At what biaxial strain in the (100) plane is the in-plane stress of Ca3Cu2Cl2O4 (I4/mmm) equal to 1.420 GPa, within 0.300 GPa? r2SCAN calculations in VASP give the answer. Calculations can be done at -2, -1, +1 and +2 % and at no other setting.

A run at +2 % yields 2.320 GPa. The current value is too high. It is known that more stretching needs more tensile stress. This points to -1 %, and the run there gives -1.394 GPa. A linear estimate from the last two runs puts the target near +1.3 %. The closest setting, +1 %, gives 1.238 GPa. The target is met at +1 %, with 1.238 GPa.

For reference, the runs above are listed here in the order they were done.

| strain (%) | in-plane stress (GPa) |
|---|---|
| 2 | 2.320 |
| -1 | -1.394 |
| 1 | 1.238 |